At which biaxial strain in the (001) plane does the volume per atom of Li2AlGaO4 (C2/m) reach 9.00 Å³, within 0.02 Å³? We answer this with SevenNet-l3i5 calculations in SevenNet 0.13.0. The calculations are limited to a fixed set of settings, namely -1, 0, +1 and +2 %.

The first run, at 0 %, gives 8.77 Å³. It is well established that stretching a crystal usually gives it more volume. With the current value too low, the sensible next choice is +1 %, and it yields 8.88 Å³. A linear estimate through the two most recent results points to about +2.1 %. At +2 %, the nearest setting available, we get 9.00 Å³. Since this lies within the tolerance, no further runs are needed.